Determination of the strain along [110] under uniaxial stress at which Na4H3F (Pm-3m) attains a target uniaxial stress

The aim was to find the strain along [110] under uniaxial stress for which the uniaxial stress of Na4H3F (Pm-3m) equals 0.51 GPa to within 0.05 GPa. To this end, PET-OMat-S calculations were run with UPET. Only the settings -1, -0.5, +0.5 and +1 % can be used for the runs.

The starting point was +0.5 %, for which 0.26 GPa was found. A value that is too low has been obtained up to this point. Since more stretching needs more tensile stress, the setting +1 % is selected next, and the result is 0.51 GPa. This lies within the tolerance, and the search is ended.